The task is to find the thickness of a film with (110) faces at which GaP (zinc blende) has an ionisation energy of 5.577 eV, to within 0.010 eV. The calculations use PBEsol+D3(BJ) in GPAW. Only the following settings are available for runs: 3.8, 5.8, 7.7 and 9.6 Å.

Starting at 5.8 Å, we find 5.362 eV. We are below the target and do not yet know in which direction the value rises, so a second run is made at 3.8 Å. It yields 5.571 eV. Since this is within the tolerance, the search is finished after two runs.